A search over share of As replaced by Sb for the wanted formation energy of Al5As4P (Imm2)

Take Al5As4P (Imm2). We change its share of As replaced by Sb until the formation energy is −0.2459 eV/atom, within 0.0100 eV/atom. The calculations are PBEsol, done in GPAW 26.7.0. Nothing between the listed points is computed. The available settings are 0, 25, 50, 75 and 100 %.

Start with 50 %. The value comes out at −0.3064 eV/atom. The value is below the target. We do not yet know the direction, so the next run is at 75 %. That gives −0.2450 eV/atom. This is close enough to −0.2459 eV/atom. We are done, after two runs.